Matching a target minimum optical phonon frequency within a set of crystals with the Heusler structure that contain silver

Target: a minimum optical phonon frequency of 143.7 cm⁻¹, within 3.0 cm⁻¹, among 8 crystals with the Heusler structure that contain silver. Candidates are calculated one at a time with PET-OMat-S in UPET. The bulk modulus of each candidate is known from earlier calculations:

| candidate | bulk modulus (GPa) |
|---|---|
| Al2NiAg | 128 |
| MgCdAg2 | 68 |
| TiCu2Ag | 129 |
| In2NiAg | 80 |
| MgScAg2 | 73 |
| TiAl2Ag | 98 |
| TiGa2Ag | 88 |
| Al2CoAg | 129 |

The choice relies on earlier results for crystals with the Heusler structure that contain silver: where the bulk modulus is higher, the minimum optical phonon frequency is mostly higher.

1. First candidate: Al2NiAg. Its minimum optical phonon frequency is 116.2 cm⁻¹.
2. The value is too low. TiCu2Ag, with a higher bulk modulus of 129 GPa, comes next and gives 144.6 cm⁻¹.

With a target of 143.7 cm⁻¹, this crystal meets the criterion, and no further crystals are needed.